## Solving for pressure at a prescribed mean nearest-neighbour distance of HfPbSO2 (Pmm2)

Target: a mean nearest-neighbour distance of 2.3009 Å within 0.0040 Å for HfPbSO2 (Pmm2). Variable: pressure. Calculations: MACE-MPA-0, MACE. Restriction: the setting is limited to 0, 4, 8, 12 and 16 GPa.

Starting at 0 GPa: 2.3236 Å.
The value is too high. Given that pressure usually brings the atoms closer together, the appropriate next setting is 8 GPa. The run with 8 GPa gives 2.2784 Å.
By a straight line through the last two points, the target lies at about 4.0 GPa. Next run at 4 GPa, the nearest possible setting, gives 2.2985 Å.
That meets the target of 2.3009 Å within the tolerance, so no further run is needed.